## Searching crystals that contain potassium for a target effective hole mass

Which of 10 crystals that contain potassium has an effective hole mass of 1.628 mₑ, to within 0.050 mₑ? The effective hole mass is calculated for one candidate at a time, with PBEsol in GPAW. From previous calculations we already know the band gap of each candidate. These values are collected in the following table.

| candidate | structure | band gap (eV) |
|---|---|---|
| CsKS | P4/nmm | 2.378 |
| CsK3Se2S4 | Cm | 1.063 |
| RbKSe3 | Cm | 0.625 |
| KNaNiF4 | I4mm | 0.488 |
| KPO3 | R3m | 3.083 |
| K2CdSiS4 | I-42m | 1.496 |
| KYHf2O6 | Amm2 | 4.013 |
| RbKY2Cd2As4 | Cm | 0.718 |
| KNa4LiSb2 | R-3m | 0.317 |
| KLiCdTe2 | I-4m2 | 1.353 |

Earlier results for crystals that contain potassium show that those with a larger band gap mostly have a larger effective hole mass, and we use this to guide the choice.

The search begins with RbKSe3, for which the result is 1.190 mₑ. To bring the value up, we pick a crystal with a larger band gap: KLiCdTe2, at 1.353 eV. This gives 0.355 mₑ. Against expectation, the result for KLiCdTe2 is further from the target. This shows that the band gap alone does not determine the outcome. We continue the search. Since the value is too low, we try KPO3, whose band gap is larger at 3.083 eV. The result is 2.924 mₑ. From a straight line through the two most recent results, we need a band gap of about 2.210 eV. CsKS, with 2.378 eV, is the closest of the remaining candidates and gives 1.619 mₑ. The target of 1.628 mₑ is met within the tolerance, so this is the crystal we wanted.